Among 10 crystals of space group P3m1, we look for one with a maximum atomic spin moment of 1.3 μB within 0.1 μB, calculating the maximum atomic spin moment with PBE in CP2K for one candidate at a time. A relaxation with PBEsol provides the crystal structures used here.

For each candidate, the density of states near the Fermi level is already known from earlier calculations:

| candidate | DOS within 0.2 eV of the Fermi level (states/eV per atom) |
|---|---|
| FeCoCu | 1.051 |
| MnCrAsP | 0.719 |
| MnFe2CoGe2 | 0.623 |
| Mn3HgTe3S | 0.261 |
| LaTiO3 | 0.872 |
| Co3Ru2Mo | 1.112 |
| Co2SO | 0.815 |
| MnCrSbP | 0.556 |
| MnCrBiP | 0.613 |
| VMnCS | 0.642 |

The choice follows a trend from earlier results for crystals of space group P3m1: where the density of states near the Fermi level is higher, the maximum atomic spin moment is mostly smaller.

We calculate MnFe2CoGe2 first and obtain 3.1 μB.

This is too high, so we turn to a crystal with a higher density of states near the Fermi level: FeCoCu, with 1.051 states/eV per atom, which gives 2.3 μB.

The result is too high. A higher density of states near the Fermi level points to Co3Ru2Mo, with 1.112 states/eV per atom, and the calculation gives 1.3 μB.

This crystal is the one the search looks for, so it ends here.